# Search of crystals that contain lithium for a given formation energy

Which of 8 crystals that contain lithium has a formation energy of -0.99 eV/atom, within 0.09 eV/atom? Candidates are calculated one by one with PBE in the unnamed plane-wave code.

Earlier calculations supply mean nearest-neighbour distance for all candidates, listed below.

```
candidate           mean nearest-neighbour distance (Å)
NaLiO (I4/mmm)                                     2.03
LiTiPbH6 (F-43m)                                   1.93
Li2TiMoO6 (P4/mmm)                                 1.99
LiZrNbAu (Pmm2)                                    2.70
LiScO2 (P6_3/mmc)                                  1.86
Ca4LiGaAs4 (Cm)                                    2.68
Li4AgAuF10 (Amm2)                                  1.89
Li2MgMn3O8 (R-3m)                                  1.93
```

The choice follows a trend seen before in crystals that contain lithium. A larger mean nearest-neighbour distance there mostly means a higher formation energy.

Run 1, Li2MgMn3O8: -2.01 eV/atom. The result is below target, so NaLiO, with a larger mean nearest-neighbour distance of 2.03 Å, is next. It gives -1.34 eV/atom. This lies below the target. A crystal with a larger mean nearest-neighbour distance is tried next: Ca4LiGaAs4, at 2.68 Å. The result is -1.00 eV/atom. This crystal meets the target within tolerance. The search stops here.